The aim is to find the pressure at which the lattice parameter a of Al4In3As4P3 (R3m) reaches 4.07 Å, within 0.01 Å, using PBEsol calculations in VASP 6.6.1. We can run the calculations at 0, 1.5, 3 and 4.5 GPa, and at no other settings.

A first run at 4.5 GPa comes out at 4.00 Å. So far the result is too low. It is known that pressure usually shortens the lattice parameters. Following this, the search moves to 3 GPa and obtains 4.02 Å. From the last two runs, a straight line puts the target at about -0.8 GPa. Closest to that is 0 GPa, with a result of 4.07 Å. Here the result falls within the tolerance around the target 4.07 Å, and the search ends.